Finding the right strain along [100] under uniaxial stress for a chosen uniaxial stress in Mg3HgTe3S (Pmm2)

Calculations with PET-MAD-S 1.6, run in UPET, are used here to find the strain along [100] under uniaxial stress that brings the uniaxial stress of Mg3HgTe3S (Pmm2) to 0.13 GPa within 0.04 GPa. Runs are possible at -1, -0.5, +0.5 and +1 %, and at no other settings.

A first calculation is made at +1 %. It returns 0.34 GPa. The result so far is too high, and physics points the way: more stretching needs more tensile stress. Moving accordingly to -0.5 % gives -0.20 GPa. By a linear estimate from the last two runs, the target lies near +0.42 %. The run at +0.5 %, the nearest setting available, gives 0.15 GPa. Close enough: the search is complete.